### Finding a crystal with a given maximum zone-centre phonon frequency without LO shift among crystals that contain scandium

There are 11 crystals that contain scandium to choose from. We want a maximum zone-centre phonon frequency without LO shift of 651.29 cm⁻¹, with a tolerance of 20.00 cm⁻¹. UPET 0.3.1 computes one candidate at a time with PET-OMat-S. The volumes per atom below are taken from earlier calculations, one per candidate.

| candidate | structure | volume per atom (Å³) |
|---|---|---|
| Sc2TaNbN4 | P-6m2 | 10.94 |
| ScAlCdPt | F-43m | 18.03 |
| ScVSi2 | Pmn2_1 | 15.48 |
| ScAuTe2 | P-3m1 | 26.12 |
| ScNbO4 | P-4m2 | 10.98 |
| ScAlFe2O6 | R3 | 10.44 |
| Sc2Cu2SeS3 | C2 | 21.93 |
| LuScGaAu | F-43m | 20.84 |
| ScNbSn2 | Pmn2_1 | 22.22 |
| Sc2GaN3 | I4/mmm | 11.07 |
| ScB4As5 | R3m | 15.89 |

For crystals that contain scandium, volumes per atom and maximum zone-centre phonon frequencies without LO shift mostly move in opposite directions in earlier results. So a larger volume per atom points to a lower maximum zone-centre phonon frequency without LO shift. The choice follows this rule. The first calculation is for LuScGaAu. It yields 165.95 cm⁻¹. The result lies below the target. So we move to a smaller volume per atom. Sc2TaNbN4, with 10.94 Å³, gives 691.14 cm⁻¹. A linear estimate asks for a volume per atom of about 11.69 Å³. Of the remaining crystals, Sc2GaN3 is nearest, with 11.07 Å³. This gives 639.14 cm⁻¹. That is the crystal we wanted. The search took three runs.